For Zn6Cd2Se3S5 (P3m1), the mean nearest-neighbour distance is to be brought to 2.400 Å, within 0.001 Å, by choice of biaxial strain in the (11-20) plane. Each run is a calculation with Stillinger-Weber in LAMMPS. Runs can be carried out at 0, +0.5, +1 and +1.5 % and at no other setting.

The search begins at 0 %, where the value is 2.390 Å.

The value so far is too low. Since stretching a crystal usually moves its atoms apart, the next run uses +0.5 %. It gives 2.395 Å.

From the last two runs, a straight line puts the target near +1.00 %. Taking the closest setting, +1 %, gives 2.399 Å.

This meets the target 2.400 Å within the tolerance. The search ends, having taken three runs.